Biaxial strain in the (001) plane as a means of setting the volume per atom of Ac2ZnSn (Heusler)

At which biaxial strain in the (001) plane does the volume per atom of Ac2ZnSn (Heusler) come to 30.886 Å³, within 0.020 Å³? This question is addressed by PBEsol calculations performed with the unnamed code. The settings considered here are limited to -1, -0.5, 0, +0.5 and +1 %.

A first run is performed at 0 % and gives 30.795 Å³.

The present value is too low. Because stretching a crystal usually gives it more volume, the appropriate next setting is +0.5 %, and this yields 30.897 Å³.

Agreement with 30.886 Å³ is thus achieved within the tolerance, concluding the search after two runs.